### The density of crystals of three elements and a search for a target value

Our candidates are 13 crystals of three elements. The goal is a density of 5.215 g/cm³, within 0.300 g/cm³. Each calculation uses PBEsol in GPAW and covers one crystal.

Each candidate comes with a known mean atomic mass, listed here:

```
candidate,mean atomic mass (u)
Cd2PbSe3 (I-4m2),111.5
RbB3C5 (Amm2),19.8
HfTi4N5 (I4/m),44.0
ScCuS2 (R-3m),43.2
In5CuSe8 (F-43m),90.7
Ta6SnSb (Pm-3),165.8
CaCd2P2 (P-3m1),65.4
Pd4SiGe3 (Pm),84.0
LiMgSb (P6_3mc),51.0
CsCu2I3 (Cmcm),106.8
Y2GaAs3 (P-6m2),78.7
Al4SbP3 (P-43m),40.3
HfMo5N6 (P-6m2),61.9
```

We can lean on earlier results for crystals of three elements. In those, crystals with a higher mean atomic mass mostly had a higher density. The choice follows this trend.

First up is Cd2PbSe3, with a density of 5.918 g/cm³.

Too high. The next candidate should have a lower mean atomic mass. We choose CsCu2I3, whose mean atomic mass is 106.8 u, and get 5.095 g/cm³.

This is the crystal we were looking for.